The search covers 13 crystals that contain molybdenum, looking for one with a minimum direct gap of 0.73 eV, within 0.04 eV. Each candidate is calculated separately with r2SCAN+rVV10 in the unnamed code.

The following table lists the mean nearest-neighbour distance of the candidates, known from earlier calculations.

<table>
<tr><th>candidate</th><th>structure</th><th>mean nearest-neighbour distance (Å)</th></tr>
<tr><td>W3MoSe8</td><td>P-6m2</td><td>2.53</td></tr>
<tr><td>WMoO6</td><td>Pmc2_1</td><td>1.77</td></tr>
<tr><td>MoS2</td><td>P6_3/mmc</td><td>2.40</td></tr>
<tr><td>WMoTe4</td><td>Cm</td><td>2.72</td></tr>
<tr><td>WMo3Te7Se</td><td>P3m1</td><td>2.69</td></tr>
<tr><td>W2MoS6</td><td>P3m1</td><td>2.41</td></tr>
<tr><td>WMoSe4</td><td>Pmma</td><td>2.53</td></tr>
<tr><td>CrMoS4</td><td>P-6m2</td><td>2.34</td></tr>
<tr><td>W2MoO6</td><td>P3m1</td><td>2.03</td></tr>
<tr><td>W2MoO9</td><td>Cmmm</td><td>1.90</td></tr>
<tr><td>W2Mo2Te5Se2S</td><td>Cm</td><td>2.58</td></tr>
<tr><td>WMo3Te6Se2</td><td>P3m1</td><td>2.66</td></tr>
<tr><td>WMoS4</td><td>P-6m2</td><td>2.40</td></tr>
</table>

Among crystals that contain molybdenum, a larger mean nearest-neighbour distance has mostly gone with a smaller minimum direct gap in earlier results, and the search uses this to pick candidates.

The search starts with W2MoO9, whose minimum direct gap turns out to be 1.34 eV. Since the result is too high, the search turns to CrMoS4, whose mean nearest-neighbour distance is larger at 2.34 Å. Its result is 0.73 eV. The value lies within the tolerance, which makes this crystal the answer to the search.